The aim is to find the biaxial strain in the (0001) plane at which Ga3AsP2 (P3m1) has a density of 4.626 g/cm³, within 0.008 g/cm³. The runs were made with MS2 in GPAW 26.7.0. Only the settings -2.25, -1.5, -0.75 and 0 % are available for runs.

The first run, at 0 %, gives 4.467 g/cm³.

It is known that stretching a crystal usually lowers its density. As the value obtained so far is too low, the search moves to -0.75 %, and the result there is 4.518 g/cm³.

A linear estimate from the last two results places the target near -2.34 %, so the next run is at -2.25 %, the closest setting. It gives 4.622 g/cm³.

The result lies within the tolerance, and the search stops here.